The aim is to find the biaxial strain in the (001) plane that brings the density of Ti2WMoC4 (C2/m) to 8.486 g/cm³ within 0.020 g/cm³. We calculate this with PET-MAD-S 1.6 in UPET. We compute this quantity only at 0, +1, +2 and +3 %.

The search begins at +3 %, which yields 8.268 g/cm³. Because stretching a crystal usually lowers its density and the present value is too low, we choose +2 % as the next setting. It gives 8.384 g/cm³. Drawing a straight line through the two latest results places the target at about +1.1 %. At the nearest setting, +1 %, we find 8.496 g/cm³. This result lies within the tolerance, and the search ends.